# Looking through crystals that contain copper for a given mean nearest-neighbour distance

The task here is to find, among 13 crystals that contain copper, a crystal whose mean nearest-neighbour distance is 2.7327 Å within 0.0200 Å. Each candidate is calculated in turn with PBEsol in GPAW. Before the search begins, the mean atomic mass is known for all candidates. The values are listed below.

| candidate | mean atomic mass (u) |
|---|---|
| Cr4AlCuSe8 (F-43m) | 66.45 |
| Ti2TaCu3 (P3m1) | 77.89 |
| Ta2CuRu (I4/mmm) | 131.63 |
| LiYCu4 (F-43m) | 58.34 |
| CuRu (CsCl type) | 82.31 |
| La2HfCuS6 (Fm-3m) | 71.22 |
| Cu3SbS4 (Amm2) | 55.08 |
| CuSn3 (P6_3/mmc) | 104.92 |
| CdCuS2 (P3m1) | 60.02 |
| Cu3Au2 (C2/m) | 116.92 |
| CuSbTe2 (R-3m) | 110.13 |
| CuGeSe3 (R3c) | 74.62 |
| MnAlCu2 (Heusler) | 52.25 |

For crystals that contain copper, earlier results indicate that the mean nearest-neighbour distance is mostly larger where the mean atomic mass is higher. The choice of candidates follows this trend.

1. For Cr4AlCuSe8, the first candidate, the calculation yields 2.4219 Å.
2. Too low. Following the rule of thumb, we move to a higher mean atomic mass and calculate Cu3Au2 (116.92 u), which gives 2.6000 Å.
3. We are below the target, so a crystal with a higher mean atomic mass comes next. For Ta2CuRu, with 131.63 u, the value is 2.7473 Å.

The result agrees with the target within the tolerance, so the search ends with this crystal.